The target is a Sommerfeld coefficient of 26.206 mJ/(K²·mol of atoms), within 1.000 mJ/(K²·mol of atoms), among 11 crystals that contain iron. Calculations with PBEsol+DMFT in w2dynamics 1.1.5 on the bands of Quantum ESPRESSO 7.5 were done for one candidate at a time. Prior to the calculations reported here, each structure was relaxed with PBEsol. DMFT describes the paramagnet at 600 K.

The quasiparticle mass enhancement of each candidate is already known from earlier calculations and is listed in the table below.

\begin{tabular}{lr}
\hline
candidate & mass enhancement \\
\hline
Fe3Sn (P6\_3/mmc) & 4.32 \\
Fe2Se3 (R-3c) & 1.45 \\
FeSn (CsCl type) & 1.93 \\
Fe6Ge2C (P-62m) & 3.34 \\
Fe6SiGe2 (P-62m) & 3.49 \\
NbFe3 (Cu3Au type) & 2.09 \\
FeSi2 (P4/mmm) & 1.32 \\
FeS (NiAs type) & 1.63 \\
Fe2S3 (R-3c) & 1.34 \\
FeNiAs (P-62m) & 3.12 \\
FeGe (P6/mmm) & 2.57 \\
\hline
\end{tabular}

Among crystals that contain iron, previous results show that the Sommerfeld coefficient is mostly larger where the quasiparticle mass enhancement is larger, so the choice was guided by the quasiparticle mass enhancement. The first candidate is FeNiAs, and its Sommerfeld coefficient comes out as 13.415 mJ/(K²·mol of atoms). The value is below the target, so the next candidate has a larger quasiparticle mass enhancement. This is Fe3Sn (4.32), which gives 35.862 mJ/(K²·mol of atoms). The last two results give a linear estimate of about 3.80 for the quasiparticle mass enhancement. Among those left, Fe6SiGe2 comes nearest at 3.49, and its result is 25.885 mJ/(K²·mol of atoms). This lies close enough to the target of 26.206 mJ/(K²·mol of atoms), so the search ended with this crystal after three runs.